### Determination of the pressure at which HfSi2GeO8 (Pmmm) attains a prescribed lattice parameter a

At which pressure does the lattice parameter a of HfSi2GeO8 (Pmmm) come to 2.81 Å, within 0.01 Å? Calculations with r2SCAN, carried out in VASP, are used to answer this. Only the settings 0, 5, 10 and 20 GPa are available for the runs.

A first run is made at 0 GPa. It gives 2.86 Å. The current value is too high. It is known that pressure usually shortens the lattice parameters, so the search continues with 10 GPa, which yields 2.83 Å. Drawing a straight line through the last two points puts the target near 16.7 GPa. The next run is therefore made at 20 GPa, the nearest available setting, and gives 2.81 Å. The target is thus met within the tolerance, and the search concludes after three runs.